## Tuning the volume per atom of AlNi3 (Fm-3m) by pressure

The aim is to find the pressure at which AlNi3 (Fm-3m) has a volume per atom of 10.47 Å³ to within 0.03 Å³. Each run is an LDA calculation in Quantum ESPRESSO 7.5. No settings other than 0, 3, 6 and 12 GPa can be run.

Starting from 0 GPa gives 10.61 Å³. The current value is too high. It is known that pressure lowers the volume per atom. Accordingly, 6 GPa comes next and yields 10.35 Å³.

A straight line through the last two results puts the target near 3.2 GPa. We run the nearest available setting, 3 GPa, and get 10.48 Å³. The tolerance is met, and the search concludes.